**Which of the films that contain phosphorus has the wanted ionisation energy**

The question was which of 11 films that contain phosphorus reaches an ionisation energy of 5.91 eV within 0.07 eV, and we answered it by calculating one candidate at a time with PBE in GPAW.

For each candidate the mean nearest-neighbour distance is already known from earlier calculations:

```
candidate	crystal structure	film	mean nearest-neighbour distance (Å)
Al2PN(11-20)	R3m	3.5 Å	1.94
In3As2P(11-20)	P3m1	4.3 Å	2.57
ZnSnAsP(010)	Cc	4.1 Å	2.42
SrCuP(11-20)	P6_3/mmc	4.1 Å	2.48
Al3AsP2(010)	Imm2	11.8 Å	2.38
Al3BP4(010)	Cm	5.6 Å	2.16
CaCuP(11-20)	P6_3/mmc	4.0 Å	2.44
AlIn2AsP2(11-20)	P3m1	8.3 Å	2.47
Li3PSe4(100)	I-42m	11.9 Å	2.33
Ga2AsP(110)	–	8 Å, P at the surface	2.41
AlIn2As2P(11-20)	P3m1	8.4 Å	2.51
```

Among films that contain phosphorus, a larger mean nearest-neighbour distance has mostly gone with a lower ionisation energy in earlier results, and this guides which candidate to try.

1. We started with In3As2P(11-20), which gives 5.20 eV.
2. Since the result is too low, we chose Ga2AsP(110), whose mean nearest-neighbour distance is smaller at 2.41 Å, and obtained 5.14 eV.
3. The outcome for Ga2AsP(110) runs against the rule of thumb, showing that the mean nearest-neighbour distance does not account for everything. The search continued. Since the result is too low, we chose Al3BP4(010), whose mean nearest-neighbour distance is smaller at 2.16 Å, and obtained 5.52 eV.
4. This is too low, so we turned to a crystal with a smaller mean nearest-neighbour distance: Al2PN(11-20), whose mean nearest-neighbour distance is 1.94 Å, gives 5.87 eV.

With this the target of 5.91 eV is met within the tolerance, and this crystal is the answer.